### Which of the crystals that contain gold has the density of states near the Fermi level we are after?

Out of 14 crystals that contain gold, which one comes to a density of states near the Fermi level of 0.199 states/eV per atom, within 0.020 states/eV per atom? We check the candidates one after another with HSE06 in VASP 6.6.1. The atomic positions and cell shapes come from an earlier relaxation with r2SCAN.

What we already know is the mean atomic mass of each crystal:

```
candidate   structure  mean atomic mass (u)
Au3BiS4          C2/m                   116
Nb3Au2         I4/mmm                   135
Au5Sn             R32                   184
AuPt3            Cmmm                   196
AuSn        CsCl type                   158
Au3BiSe4         C2/m                   139
TiAu        CsCl type                   122
Au3BiTe4         C2/m                   164
MgAuP          P4/nmm                    84
CdAu2GeTe4       Amm2                   136
In2NiAgAu        P3m1                   119
Au2GeSe3         Imm2                   117
Mg2AuN            R3m                    65
Cu5AuSn2         Pmm2                    94
```

Previous results give us a rule of thumb for crystals that contain gold. When their mean atomic mass is higher, their density of states near the Fermi level is mostly higher too, and this guides the choice. CdAu2GeTe4 goes first, and its density of states near the Fermi level comes out at 0.279 states/eV per atom. The result is above the target, so we turn to a crystal with a lower mean atomic mass, namely In2NiAgAu (119 u), which gives 0.339 states/eV per atom. In2NiAgAu breaks the rule of thumb. Its result lies further from the target, which shows that the mean atomic mass alone does not decide the outcome. Since the result is too high, the next candidate has a lower mean atomic mass. Cu5AuSn2, with 94 u, gives 0.209 states/eV per atom. That settles it: this crystal is the one we were after.